Matching a target effective electron mass within crystals that contain tellurium

Among 8 crystals that contain tellurium, we searched for one with an effective electron mass of 0.27 mₑ, within 0.02 mₑ, calculating the effective electron mass with GLLB-SC in GPAW 26.7.0 for one candidate at a time. Prior to these calculations, the structures were relaxed with PBE. Earlier calculations had provided the band gap for every candidate, as summarised in the following table.

| candidate | structure | band gap (eV) |
|---|---|---|
| Li2GeTeO6 | R3 | 3.441 |
| Mg4Te2SeS | Pm | 3.429 |
| MgCd2HgTe4 | Cm | 1.297 |
| Cs2TeSe2 | Cmc2_1 | 1.782 |
| Zn6Te4SeS | C222 | 1.681 |
| ZnCdTe2 | R3m | 1.194 |
| Mg2Cd2Te3Se | Pmm2 | 2.291 |
| MgTe | rock salt | 1.803 |

Earlier results for crystals that contain tellurium showed that those with a larger band gap mostly had a larger effective electron mass. This trend guided the choice of candidates.

The search started with MgCd2HgTe4 and obtained 0.10 mₑ. The result fell short of the target, so a candidate with a larger band gap was calculated next. For Mg2Cd2Te3Se, with 2.291 eV, the result was 0.16 mₑ. To raise the result, we selected Mg4Te2SeS, whose band gap of 3.429 eV was larger, and obtained 0.27 mₑ. This crystal was therefore identified as the one sought, and the search ended after three runs.